# Searching zinc-doped crystals for a target substitution energy

Which of these 11 zinc-doped crystals has a substitution energy of 3.74 eV, within 0.20 eV? We calculate the substitution energy one candidate at a time with LDA in VASP. The table below collects the distance to the site's neighbours of each candidate, taken from earlier calculations.

\begin{tabular}{lrrr}
\hline
candidate & crystal structure & defect & mean distance to neighbours (Å) \\
\hline
GaInN2 & P3m1 & Zn-doped, cell of 36 atoms & 1.9899 \\
YScAl2N4 & P2/m & Zn-doped, cell of 32 atoms & 2.2251 \\
Ga4AsP3 & P-4m2 & Zn-doped, cell of 32 atoms & 2.3555 \\
Al2O3 & R-3 & Zn-doped, cell of 40 atoms & 2.0035 \\
CdTe & zinc blende & Zn-doped, cell of 32 atoms & 2.6225 \\
NiPtSi2 & Pmn2\_1 & Zn-doped, cell of 32 atoms & 2.6366 \\
CsAlO2 & Fd-3m & Zn-doped, cell of 32 atoms & 1.8983 \\
Al4InSbAs4 & Imm2 & Zn-doped, cell of 30 atoms & 2.5175 \\
Al3Ga3Sb5P & P3m1 & Zn-doped, cell of 36 atoms & 2.5615 \\
TiAl2 & I4\_1/amd & Zn-doped, cell of 24 atoms & 2.7666 \\
GaInO3 & P6\_3/mmc & Zn-doped, cell of 30 atoms & 2.0850 \\
\hline
\end{tabular}

Earlier results for zinc-doped crystals show that those with a larger distance to the site's neighbours mostly have a lower substitution energy. We use this to guide the choice. The search opens with Zn-doped CsAlO2. Its substitution energy is 6.62 eV. To bring the value down to the target, we chose a crystal with a larger distance to the site's neighbours, namely Zn-doped YScAl2N4 at 2.2251 Å. The result is 3.61 eV. This crystal meets the target of 3.74 eV, which completes the search.